Finding the biaxial strain in the (100) plane that gives Ta2Si (I4/mcm) the wanted mean nearest-neighbour distance

Using MACE-MPA-0 in MACE, we look for the biaxial strain in the (100) plane at which Ta2Si (I4/mcm) has a mean nearest-neighbour distance of 2.6317 Å, give or take 0.0020 Å. We can only run the calculation at -1, 0, +1 and +2 %.

Our first run is at +1 % and gives 2.6218 Å.

So far the result is too low. We know that stretching a crystal usually moves its atoms apart, and that points the search toward +2 %. The run with +2 % gave 2.6330 Å.

That is inside the tolerance for a target of 2.6317 Å, so we stop after two runs.